The density of crystals that contain rhodium and the selection of a candidate

This section seeks, among 9 crystals that contain rhodium, one whose density is 9.996 g/cm³ within 0.200 g/cm³. Each candidate is calculated in turn with MACE-MPA-0 in MACE. Listed below is the mean atomic mass of each candidate, which is already known.

```
candidate,structure,mean atomic mass (u)
NbRh6Ge6,P6/mmm,88.17
LaRh2Ge2,I4/mmm,98.00
Nb2GaRh,Pmmm,89.61
AuRhBi4,I422,189.30
CoRh,P3m1,80.92
Pt3Rh,P4/mmm,172.04
CuRh2S4,spinel,56.80
RhRu,WC type,101.99
Cu2Rh,Immm,76.67
```

Earlier results for crystals that contain rhodium show that those with a higher mean atomic mass mostly have a higher density. This guides the choice among the candidates.

The first candidate is AuRhBi4, with a density of 12.348 g/cm³. Too high a result points to a lower mean atomic mass, and RhRu, at 101.99 u, is calculated next, yielding 12.164 g/cm³. With the value too high, Cu2Rh follows, having a lower mean atomic mass of 76.67 u. It gives 9.882 g/cm³. With this result inside the tolerance, the search among crystals ends after three runs.